Which pressure gives La2AlRuO6 (P4/mmm) the wanted lattice parameter c

The lattice parameter c of La2AlRuO6 (P4/mmm) should come to 7.7313 Å, within 0.0050 Å. The question is which pressure achieves this, and PET-OMat-S calculations in UPET settle it. The calculations could be run only at 0, 2.5, 5 and 7.5 GPa.

The first run, at 7.5 GPa, gives 7.6986 Å. The value stands too low at this point. Because pressure usually shortens the lattice parameters, the right move is clear. The search goes to 2.5 GPa. There it finds 7.7635 Å.

A straight line through the last two runs reaches the target at about 5.0 GPa. The nearest available setting is 5 GPa, which gives 7.7299 Å. That is within the tolerance, so the search ends here.